Tuning CdS (wurtzite) to a set mean nearest-neighbour distance through the share of Cd replaced by Zn

Search for CdS (wurtzite): at what share of Cd replaced by Zn is the mean nearest-neighbour distance equal to 2.39 Å, within 0.01 Å? Each run is a PBE calculation in SIESTA. Runs are available only at 0, 33.3, 66.7, 83.3 and 100 %.

First run: 100 %, giving 2.37 Å. Since the first value was too low and came from an end setting, the search can only move one way. It moves to 83.3 %, which gives 2.39 Å. This meets the target of 2.39 Å. No further runs.